Which of 12 crystals that contain gallium has a maximum zone-centre phonon frequency without LO shift of 511 cm⁻¹, within 20 cm⁻¹? The maximum zone-centre phonon frequency without LO shift is calculated with MACE-MPA-0 in MACE for one candidate at a time. For each candidate, earlier calculations give the bulk modulus shown in the table.

```
candidate    structure  bulk modulus (GPa)
La2AlGa3Ni2       Cmmm               75.32
Sc3GaN           Pm-3m              114.81
Sc2GaAsN4           Pm               78.20
Ga5As4P             Cm               68.96
Ga6Sb5As            Cm               49.13
AlGaPN            Pmm2              100.71
GdGa3O6             Cm              124.46
Al4Ga3As3P4        R3m               84.94
AlGaInAs3         Imm2               62.12
Y2AlGa2N5         R-3m              175.45
Y4GaAgHg2         R-3m               62.49
Ga2In2Sb3As        R3m               45.59
```

The choice is guided by earlier results for crystals that contain gallium: in these, a higher bulk modulus mostly comes with a higher maximum zone-centre phonon frequency without LO shift. For AlGaInAs3, the first candidate, the result is 328 cm⁻¹. The value falls short, so the choice falls on a higher bulk modulus: AlGaPN (100.71 GPa) yields 498 cm⁻¹. Since this is within the tolerance of the target value, this crystal is the one that was looked for, found after two runs.